## Finding the biaxial strain in the (001) plane that gives Cu3Ag3Sn2 (Pmm2) a chosen mean nearest-neighbour distance

For Cu3Ag3Sn2 (Pmm2), we look for the biaxial strain in the (001) plane that brings the mean nearest-neighbour distance to 2.7451 Å, allowing a tolerance of 0.0010 Å. Each run is a PET-OMAD-S calculation in UPET 0.3.1. Calculations can be run only at the settings -1, 0, +1 and +2 %.

We start with +1 % and obtain 2.7558 Å.

The result is too high. Physics helps with the next choice here: stretching a crystal usually moves its atoms apart. Following this, we move to -1 %, which gives 2.7351 Å.

By a linear estimate through the last two runs, the target lies near 0.0 %. The run at 0 %, the nearest available setting, gives 2.7449 Å.

That lies close enough to the target of 2.7451 Å, and the search is complete after three runs.

Let us collect the runs from this section in one table, keeping the order in which they were done.

| strain (%) | mean nearest-neighbour distance (Å) |
|---|---|
| 1 | 2.7558 |
| -1 | 2.7351 |
| 0 | 2.7449 |